The task is to find the pressure at which the minimum direct gap of TeBr2 (rutile) reaches 1.467 eV, within 0.004 eV. We answer it with HSE06 calculations in PySCF. All structures had been relaxed with r2SCAN+D3(BJ) before the properties were calculated with a different method. Calculations are available only at 0, 1, 2 and 4 GPa, so the answer has to be chosen from among these settings.

At 0 GPa, the first run gives a value of 1.479 eV. We started at one end of the available settings, and the value there is too high. Only the settings on the opposite side can help, so the next run uses 1 GPa and yields 1.475 eV.

Since the last step helped without reaching the target, we continue in the same direction to 2 GPa. The result is 1.464 eV. That is close enough to the target, and the search is complete after three runs.